## The density of Zn5Te2Se2S (Cm) as a function of share of Zn replaced by Cd

For Zn5Te2Se2S (Cm), we want the share of Zn replaced by Cd at which its density equals 5.285 g/cm³ within 0.001 g/cm³. Runs with PBE in CP2K settle this. Calculations were possible only at 0, 20, 60, 80 and 100 %.

We start at 20 %, which gives 5.126 g/cm³.
Since the value is too low and one run leaves the direction open, we add a run at 0 %, giving 5.068 g/cm³.
The straight line through the last two points meets the target at roughly 75 %. At 80 %, the closest available setting, the result is 5.283 g/cm³.
That moved in the right direction, though not far enough. The next run is further on, at 100 %, with 5.286 g/cm³.
The result is within the tolerance, so the search is complete after four runs in total.